Search over biaxial strain in the (0001) plane for the target volume per atom of In2AsP (R3m)

This search looks for the biaxial strain in the (0001) plane at which the volume per atom of In2AsP (R3m) comes to 25.90 Å³, within 0.07 Å³, using PBEsol in GPAW. The search is limited to the settings -2, -1, 0, +1 and +2 %.

The search begins at -1 %, with a result of 26.26 Å³.

The value so far is too high. Since stretching a crystal usually gives it more volume, the search moves to -2 %, which gives 25.90 Å³.

This value falls within the tolerance, and the search concludes.